This entry documents a search among 10 crystals of three elements for an electronic permittivity of 9.0 (tolerance 0.1), evaluating candidates individually with PBEsol in the unnamed code.

The band gap of each candidate is known from earlier calculations and is listed below.

```
candidate          band gap (eV)
HfTiO4 (I-4m2)              2.26
MgMoO4 (I4_1/a)             2.39
Hf2SN2 (P6_3/mmc)           0.81
Tl2SiF6 (Fm-3m)             4.78
Si2GeN4 (Imma)              1.84
HfSO (P2_13)                2.75
MgSb2O6 (C2/m)              1.37
NaPN2 (I-42d)               4.63
ZrGeO4 (Pmn2_1)             1.97
Mg5CdTe6 (P31m)             2.06
```

The search draws on a tendency seen in earlier results for crystals of three elements, where those with a larger band gap mostly have a lower electronic permittivity.

For ZrGeO4, the first crystal calculated, the electronic permittivity is 5.0. Since the result is below target, Hf2SN2 is chosen for its smaller band gap of 0.81 eV. It gives 9.0. With this result the target of 9.0 is met within the tolerance, and this crystal is therefore the answer.